The problem is to find the biaxial strain in the (010) plane at which the density of GeSn3O4 (P2_1) reaches 5.947 g/cm³, within 0.020 g/cm³. Calculations with rev-vdW-DF2 in VASP 6.6.1 are used to answer it. The admissible settings for a run are -3, -2, -1 and 0 %. No other values can be treated.

At 0 %, the initial run gives 5.609 g/cm³.
We know from physics that stretching a crystal usually lowers its density. With the present value too low, the appropriate next setting is -1 %, and the calculation there gives 5.716 g/cm³.
Drawing a straight line through the two most recent points, we expect the target at roughly -3.2 %. The closest setting we can use is -3 %. It gives 5.935 g/cm³.
This lies within the tolerance of the target, and the search ends here after three runs.